## Which share of Sr replaced by Zr brings the distance to the site's neighbours of SrCd (CsCl type) to its target value

For SrCd (CsCl type) we set out to find the share of Sr replaced by Zr at which its distance to the site's neighbours reaches 3.095 Å, within 0.006 Å, by calculation with r2SCAN in VASP 6.6.1. Our runs are restricted to 0, 3.7, 6.25 and 12.5 %, which means any answer must come from among these points.

A first run at 0 % yielded 3.500 Å.

After the first run, made at an extreme of the range, came out too high, the direction of the search was fixed, and the following run at 6.25 % produced 3.111 Å.

The last step went in the right direction but not far enough, so we continued further to 12.5 %, which gave 3.097 Å.

Since this is within the tolerance, the search was complete.